Our question concerns Rh (fcc): for which share of Rh replaced by Cu is its volume per atom equal to 12.00 Å³, within a tolerance of 0.10 Å³? We answer it by calculation, using UPET 0.3.1 with PET-OMAD-S. In the present case, a calculation can be run at 0, 25, 50, 75 and 100 % only.

To begin with, we try 50 %, and the result is 12.54 Å³. We are above the target, and from one result we cannot yet tell the direction. We therefore calculate at 100 % as well, with the result 11.32 Å³. A linear estimate from the last two runs places the target near 72 %. The closest setting we can use is 75 %, and there the result is 11.95 Å³. Since this value is close enough to the target of 12.00 Å³, the search is complete. It took three runs.